**Screening of crystals of space group P-6m2 for a prescribed effective electron mass**

From 12 crystals of space group P-6m2, a crystal with an effective electron mass of 0.528 mₑ, within 0.030 mₑ, is to be found. Candidates are calculated singly with PBEsol in the unnamed plane-wave code. The table below lists the band gap of every candidate, as obtained in earlier calculations.

| candidate | band gap (eV) |
|---|---|
| Lu2ScAlO6 | 2.9 |
| KSrCO3F | 4.2 |
| La2ScAlO6 | 3.2 |
| RbSr2AsBr2 | 0.5 |
| InAlN2 | 0.7 |
| ScAlBi2O6 | 1.1 |
| LaScO3 | 1.5 |
| LuGaIn2O6 | 1.5 |
| LuSc2AlO6 | 3.5 |
| KZnInH6 | 1.2 |
| Al2GaInO6 | 2.0 |
| Mg4As2Se | 0.5 |

For crystals of space group P-6m2, earlier calculations indicate that the effective electron mass is mostly larger where the band gap is larger. Candidates are selected with this in mind.

An effective electron mass of 0.848 mₑ is obtained for Lu2ScAlO6, the first candidate.

Since the value is too high, LaScO3 is calculated next for its smaller band gap of 1.5 eV. The result is 0.525 mₑ.

The crystal sought is thus identified after two runs.